Target: a surface energy of 0.910 J/m², within 0.100 J/m². Candidates: 12 films with (10-10) faces. Each is calculated in turn with PET-OMat-S in UPET 0.3.1. Known mean nearest-neighbour distance, taken from earlier calculations, per candidate:

| candidate | crystal structure | film | mean nearest-neighbour distance (Å) |
|---|---|---|---|
| YSc2N3(10-10) | P-3m1 | 11.4 Å | 2.151 |
| NiCuTe2(10-10) | P-3m1 | 7.2 Å | 2.583 |
| ThGaRh(10-10) | P-62m | 12.3 Å | 2.752 |
| ZrHfSn(10-10) | P-62m | 6.7 Å | 2.956 |
| Zr2NbN3(10-10) | P-3m1 | 11.0 Å | 2.164 |
| NbMnAs2(10-10) | P-3m1 | 9.3 Å | 2.514 |
| ZrTaC2(10-10) | R-3m | 5.6 Å | 2.083 |
| Ti3CN2(10-10) | P-3m1 | 7.9 Å | 1.991 |
| MoC(10-10) | NiAs type | 10.0 Å | 2.144 |
| AlP(10-10) | wurtzite | 10.1 Å | 2.335 |
| Zr2VN3(10-10) | P-3m1 | 8.1 Å | 2.086 |
| Pb3Te2Se(10-10) | P-3m1 | 7.9 Å | 2.998 |

For films with (10-10) faces, earlier results indicate that the surface energy is mostly lower where the mean nearest-neighbour distance is larger. The search uses this to decide which candidate to try.

The search starts with Zr2NbN3(10-10). The result is 2.157 J/m². Too high. Next is a crystal with a larger mean nearest-neighbour distance, NiCuTe2(10-10) at 2.583 Å. Result: 0.327 J/m². Linear estimate: a mean nearest-neighbour distance of about 2.450 Å. Nearest remaining candidate: NbMnAs2(10-10), with 2.514 Å. Result: 0.955 J/m². This crystal meets the target. Done.